To find where the strain normal to the plane of Ge3Sn5 (P-43m) comes to -3.044 %, within 0.300 %, we vary the biaxial strain in the (001) plane and calculate each setting with MACE-MPA-0 in MACE. Only the settings -2.4, -1.2, +1.2 and +2.4 % are available for calculation.

The first run, at -1.2 %, gives 1.607 %. The current value is too high. It is known that a crystal that is stretched in a plane usually gets thinner across it, so the search shifts to +2.4 % and finds -2.990 %. The run at +2.4 %, with -2.990 %, meets the target of -3.044 %. The search takes two runs.